Sought here is the biaxial strain in the (001) plane that gives KN3 (I4/mcm) an in-plane stress of -0.219 GPa within 0.020 GPa. The values come from PBEsol in SIESTA 5.4.2. At settings other than -1.5, -0.75, +0.75 and +1.5 %, no runs can be done.

Starting at -0.75 % yields -0.106 GPa.

Next is -1.5 %, chosen because more stretching needs more tensile stress and the value so far is too high. It gives -0.230 GPa.

This falls within the tolerance, so the search for -0.219 GPa ends with two runs.